At which biaxial strain in the (111) plane does MgTe2 (Pa-3) reach a volume per atom of 29.61 Å³, within 0.08 Å³? We answer that by running PBEsol calculations in VASP 6.6.1. The runs are limited to -1.5, 0, +1.5 and +3 %, with nothing in between.

At 0 %, the result is 28.58 Å³. The value so far is too low, and we know that stretching a crystal usually gives it more volume. That points us to +3 %, which gives 29.64 Å³. This is close enough to 29.61 Å³, within the tolerance, so the search is done after two runs.